At which pressure does Lu6CdAu (Pm-3) attain a density of states near the Fermi level of 1.246 states/eV per atom, within 0.005 states/eV per atom? The question was addressed by a series of PBEsol calculations in FLEUR. All structures were relaxed beforehand with PBE, and these geometries were kept for the present calculations. The runs are restricted to the settings 0, 2, 4 and 6 GPa.

An initial calculation at 6 GPa resulted in 1.185 states/eV per atom. A value that was too low was obtained with the first run, which used an extreme setting. Settings on one side only are left to be tried. 2 GPa was run next and yielded 1.246 states/eV per atom. This is within the tolerance of the target, and the search was ended after two runs.